This search varies the biaxial strain in the (001) plane for TiNiSn (half-Heusler) until its maximum zone-centre phonon frequency without LO shift comes within 1 cm⁻¹ of 210 cm⁻¹. Each run uses SevenNet-0+D3(BJ) in SevenNet 0.13.0. Runs are possible only at 0, +0.75, +1.5 and +2.25 %.

A run at 0 % opens the search with 205 cm⁻¹. The first run sits at an end of the available range, and its value is too low. This leaves settings on one side only. The next run uses +1.5 % and gives 216 cm⁻¹.

By a straight line through the two latest runs, the target falls at about +0.68 %. The closest setting, +0.75 %, yields 210 cm⁻¹. That is within the tolerance. The search ends after three runs.